# Choice of thickness of a film with (110) faces for a target minimum direct gap of BN (zinc blende)

Target: a minimum direct gap of 2.644 eV for BN (zinc blende), within 0.050 eV. The thickness of a film with (110) faces is varied, and each run is calculated with PBEsol in Quantum ESPRESSO 7.5. The crystal structures were relaxed beforehand with PBE. Results can be obtained for 3.8, 6.4, 9 and 11.5 Å, but not for intermediate or other settings.

Starting at 6.4 Å, the result is 2.484 eV.

The result falls short of the target, but one run cannot show the direction. A second run, at 3.8 Å, yields 0.583 eV.

The result moved away from the target, so the next run is at 9 Å, on the other side, giving 2.615 eV.

This satisfies the target within tolerance, and the search ends.